Question: at which strain along [010] under uniaxial stress does the uniaxial stress of Ga3As2P (Cm) reach 1.045 GPa, within 0.200 GPa? Answered with PBE calculations in VASP. Only the settings -2, -1, +1 and +2 % are open for runs.

Starting at -1 %, the result is -1.160 GPa. Current value: too low. It is known that more stretching needs more tensile stress. This points to +2 % as the next setting, and it gives 2.135 GPa. From a linear estimate, the target lies at about +1.0 %. Running the nearest setting, +1 %: 1.098 GPa. This is within the tolerance, so the search ends.